Finding the biaxial strain in the (100) plane that sets the band gap of MgHgF4 (Cmmm)

The question is at which biaxial strain in the (100) plane the band gap of MgHgF4 (Cmmm) reaches 2.57 eV, within 0.01 eV. Calculations with r2SCAN in VASP answer it. Geometries were taken from a PBE relaxation done beforehand. Runs are available only at -1.6, -0.8, 0, +0.8 and +1.6 %.

Run one is at 0 % and gives 2.61 eV. This is too high. One run does not show which way to go, so a second run is made at +1.6 %. It gives 2.53 eV.

The last two runs, joined by a straight line, point to about +0.80 %. The next run is at +0.8 %, the nearest setting. It gives 2.57 eV. No further runs are needed. The tolerance is met.